The aim is the share of N replaced by P that brings the lattice parameter a of RbTiCuN2 (P-4m2) to 3.655 Å, within 0.020 Å. Calculations with PBEsol in Quantum ESPRESSO answer this. Runs exist for 0, 25, 50 and 100 % and for no other setting.

The calculation at 50 % comes first and gives 3.736 Å.

Too high, but with one run the direction is unknown. A second run at 0 % gives 3.565 Å.

A linear estimate from the last two runs puts the target at about 26 %. The nearest setting available is 25 %, which gives 3.661 Å.

This meets the target within tolerance, which ends the search.